The question here is which of 10 crystals of space group R-3m has an effective hole mass of 0.87 mₑ, within 0.03 mₑ. We calculate the effective hole mass one candidate at a time with r2SCAN+D3(BJ) in the unnamed plane-wave code.

Here is the minimum direct gap for each candidate, known from earlier calculations:

| candidate | minimum direct gap (eV) |
|---|---|
| LuYSe2F2 | 3.14 |
| Mg3Zn2O5 | 3.75 |
| Sb2Te3 | 0.31 |
| Al4GaN5 | 5.01 |
| LiCuCl2 | 2.85 |
| ScAgO2 | 3.24 |
| InS | 1.18 |
| ScInN2 | 3.11 |
| LiScO2 | 4.47 |
| Sc4GaN5 | 1.72 |

Earlier results give a useful rule for crystals of space group R-3m: where the minimum direct gap is larger, the effective hole mass is mostly larger as well. We let this guide the choice.

Our first choice is LiCuCl2, and we get 1.91 mₑ. The result exceeds the target, so a smaller minimum direct gap is needed. Sb2Te3 has 0.31 eV and gives 0.08 mₑ. A straight line through the last two results puts the target at a minimum direct gap of about 1.41 eV. Of the crystals left, InS comes closest with 1.18 eV, and it gives 0.34 mₑ. As the result falls short of the target, Sc4GaN5, with a larger minimum direct gap of 1.72 eV, is calculated next and gives 0.66 mₑ. Here is where the search stops. The rule that guided us, together with everything computed so far, puts the minimum direct gap we need somewhere between 1.72 eV and 2.85 eV, and none of the remaining candidates lies in that range. The nearest result came from Sc4GaN5, with 0.66 mₑ, compared with the target of 0.87 mₑ.